The goal is a density of 7.19 g/cm³ for RbHf2GaO6 (P4/mmm), within 0.02 g/cm³. We vary the pressure and calculate with PBEsol in CP2K 2026.2. Calculations are available only at 0, 2.5, 5, 7.5 and 10 GPa.

Run one uses 7.5 GPa and gives 7.39 g/cm³.

The current result is too high. It is known that pressure raises the density. The search therefore moves to 2.5 GPa, which gives 7.18 g/cm³.

It matches the target of 7.19 g/cm³ within the tolerance. No further runs are needed.